The task is to find, among 10 films with (010) faces, a crystal with a minimum direct gap of 0.77 eV to within 0.10 eV. Each candidate is calculated in turn with r2SCAN+D3(BJ)-ATM in the unnamed plane-wave code. The table below gives the mean nearest-neighbour distance of each candidate, taken from earlier calculations.

```
candidate       crystal structure    film  mean nearest-neighbour distance (Å)
Cu2GeS3(010)                   Cc  11.3 Å                               2.2249
Na5LiC6(010)                 Imm2  12.1 Å                               1.8704
Mg3Cd2O5(010)                Immm   4.4 Å                               2.1408
SrCa4O5(010)                 C2/m   5.1 Å                               2.3131
Ta2O5(010)                   Cmmm   6.5 Å                               1.9219
Y2ScInN4(010)                C2/m   6.7 Å                               2.1417
Nb2Se3(010)                P2_1/m   3.4 Å                               2.5162
In2O3(010)                   Pbcn   8.3 Å                               2.1001
Al2SiGeO7(010)                 Cm   7.8 Å                               1.7122
RuPSe(010)                 P2_1/c   5.9 Å                               2.3064
```

Since earlier results for films with (010) faces show a larger mean nearest-neighbour distance mostly accompanying a smaller minimum direct gap, the search among them relied on this tendency. For the first candidate, RuPSe(010), the calculation gives 0.43 eV. The result is below the target, so Cu2GeS3(010), with a smaller mean nearest-neighbour distance of 2.2249 Å, is calculated next and gives 0.74 eV. That places it within the tolerance, and the search concludes after two runs.